Calculations with MACE at the MACE-MPA-0+D3(BJ) level are used to find the biaxial strain in the (001) plane at which Si2GeSnO8 (P2/m) has a strain normal to the plane of 1.254 % ± 0.200 %. The data set contains runs at -2.4, -1.2, +1.2 and +2.4 % and at no other settings.

The first run, at +1.2 %, gives -1.207 %. The current value is too low. Since a crystal that is stretched in a plane usually gets thinner across it, the next setting is -1.2 %, which gives 1.265 %. The result matches 1.254 % within the tolerance. The search ends after two runs. Interpolating between the calculated points gives about -1.19 % for exactly 1.254 %.